Target: a formation energy of -0.6905 eV/atom, give or take 0.0200 eV/atom. Candidates: 11 crystals that contain mercury. Method: PET-OMAD-S in UPET, one crystal per run.

The mean atomic mass of every candidate is already known:

| candidate | mean atomic mass (u) |
|---|---|
| Ca3CdHg2 (P-3m1) | 105.6 |
| Hg6TeSe3S2 (C2) | 136.0 |
| Hg6Sn2TeSe7 (Pm) | 132.6 |
| Hg3Sn (C2/m) | 180.1 |
| MgZn3Hg2S6 (Cm) | 67.8 |
| ZnHg3Te2S2 (Cm) | 123.3 |
| Cd6HgTe7 (R3m) | 126.3 |
| Zn6CdHgS8 (P3m1) | 60.1 |
| ZnCu4HgSi2Se8 (C2) | 75.5 |
| Li2HgI4 (P-42m) | 103.2 |
| Cd2HgTe2Se (P3m1) | 126.6 |

Earlier results on crystals that contain mercury link the two properties. Where the mean atomic mass is higher, the formation energy is mostly higher as well, and this guides which candidate to try. Ca3CdHg2 first. Its formation energy is -0.5373 eV/atom. Too high, so we go to a lower mean atomic mass: ZnCu4HgSi2Se8 (75.5 u), which gives -0.3226 eV/atom. That is further off, although the mean atomic mass of ZnCu4HgSi2Se8 pointed the other way. So the mean atomic mass is only a guide. The search continues. Since that is too high, we pick a crystal with a lower mean atomic mass, namely Zn6CdHgS8 at 60.1 u. It gives -0.7012 eV/atom. That settles it. This crystal is the one looked for.